## Finding the pressure that gives Ti2O (CdI2 type) a target mean nearest-neighbour distance

For Ti2O (CdI2 type), we look for the pressure at which the mean nearest-neighbour distance comes to 2.174 Å within 0.001 Å. All runs use LAK and are done in VASP 6.6.1. Runs can be done at 0, 2, 4 and 6 GPa, but not at any setting in between or beyond.

The search begins at 4 GPa, with a result of 2.162 Å.

So far the value is too low. Since pressure usually brings the atoms closer together, the next setting to try is 0 GPa, which gives 2.174 Å. This lies within the tolerance, and we stop here after two runs.